Among 10 crystals that contain tin, one is sought whose longitudinal speed of sound lies within 0.06 km/s of 4.34 km/s. The longitudinal speed of sound is obtained candidate by candidate from SevenNet-0 calculations in SevenNet. The following table gives the known mean atomic mass of every candidate.

```
candidate,structure,mean atomic mass (u)
ZrGeSn2O8,Cmm2,44
ZrNiSn,P-62m,90
GeSn2Pb,Pmm2,129
Ti6AlSn,P-3m1,54
V6SnSb,Pm-3,68
Li2CdSnS4,I-42m,47
Si5Sn7,Cm,81
Si3Ge3SnC,Cm,54
Ba2SnPbO6,P4/mmm,70
GeSnCO,R3m,55
```

For crystals that contain tin, earlier calculations indicate that the longitudinal speed of sound is mostly lower where the mean atomic mass is higher. The selection of candidates follows this trend.

The first calculation, for V6SnSb, yields 5.34 km/s. With the result above the target, ZrNiSn follows, having a mean atomic mass of 90 u, which is higher. Its result is 4.37 km/s. As the value meets the target of 4.34 km/s within the tolerance, the search ends with this crystal.